Calculations with HSE06 in PySCF were used to find the biaxial strain in the (010) plane at which the minimum direct gap of Ge2TeSe (Pmn2_1) is 1.17 eV, within 0.01 eV. Structures were not relaxed at this level but taken from an r2SCAN+rVV10 relaxation. There are no runs outside -1.2, 0, +1.2 and +2.4 %, so intermediate settings cannot be checked.

Starting at 0 % gives 1.05 eV. That is too low, and one run does not show which direction helps, so I ran +2.4 % as well: 1.17 eV. This meets the target within the tolerance. Total: two runs.